Our aim was to find a candidate among 8 films that contain zinc with a band gap within 0.1 eV of 3.4 eV. The calculations were done one crystal at a time in the unnamed plane-wave code with r2SCAN. Earlier calculations give us the mean nearest-neighbour distance of each candidate, listed in the following table.

```
candidate,crystal structure,film,mean nearest-neighbour distance (Å)
TiZnO3(10-11),R-3,16.7 Å,1.877
ScZnAlO4(11-20),R3m,4.8 Å,1.866
Ca6Zn4S5F10(11-20),–,"10 Å, Zn at the surface",2.160
ZnAlPS(11-20),R3m,13.4 Å,2.301
Mg2ZnSi2(001),P2/c,13.3 Å,2.564
Zn2Cd2SeS3(11-20),R3m,8.0 Å,2.376
ZnS(110),zinc blende,3.9 Å,2.244
Zn2CdTe3(100),I-4m2,8.8 Å,2.640
```

Among films that contain zinc, earlier results show that a smaller band gap is mostly found where the mean nearest-neighbour distance is larger. This guided our choice. The first candidate is Zn2Cd2SeS3(11-20), and its band gap comes out as 2.2 eV. This is lower than we want, so we went to Ca6Zn4S5F10(11-20), whose mean nearest-neighbour distance of 2.160 Å is smaller. We get 3.0 eV. This is too low, so next we tried a crystal with a smaller mean nearest-neighbour distance: TiZnO3(10-11), whose mean nearest-neighbour distance is 1.877 Å. It gives 3.2 eV. That falls short of the target. Moving to a smaller mean nearest-neighbour distance, we tried ScZnAlO4(11-20) at 1.866 Å, which gives 3.4 eV. That is close enough, so this is the one.